## Screening crystals that contain aluminium for a target band gap

Which of 9 crystals that contain aluminium has a band gap of 4.05 eV, within 0.10 eV? To answer this, the band gap of one candidate after another is calculated with HSE06@PBE in GPAW. Before these calculations, all structures were relaxed with PBE. For all candidates, the mean atomic mass is known in advance, as shown below.

```
candidate   structure  mean atomic mass (u)
AlAgTeSe           Cc                 85.36
SrHfAl6O12         C2                 31.00
YAlN2            Ima2                 35.98
GaAlP2           Ima2                 39.66
AlGa3As3P        Amm2                 61.49
LaLuAl2O6       P-3m1                 46.38
Al6SbAs5         P3m1                 54.86
AlGa4N5          Imm2                 37.59
Al4GaBN6           Cm                 22.71
```

In earlier results for crystals that contain aluminium, candidates with a higher mean atomic mass have mostly had a smaller band gap. This is used here to narrow the choice. The first candidate is AlGa3As3P, and its band gap comes out as 1.43 eV. The value is below the target. The next candidate therefore has a lower mean atomic mass: SrHfAl6O12, at 31.00 u, gives 5.17 eV. A straight line through the last two results puts the target at a mean atomic mass of about 40.13 u. Of the crystals left, GaAlP2 comes nearest (39.66 u), and it gives 2.33 eV. A straight line through the last two results puts the target at a mean atomic mass of about 34.42 u. Of the candidates left, YAlN2 (35.98 u) comes nearest, and it gave 2.57 eV. In total the search used four runs. By the results obtained and the rule that steered the choice of candidates, the crystal being sought should have a mean atomic mass somewhere between 31.00 u and 35.98 u. Since none of the remaining candidates lies in this range, the search ends without finding one. Among the results, SrHfAl6O12 came closest with 5.17 eV.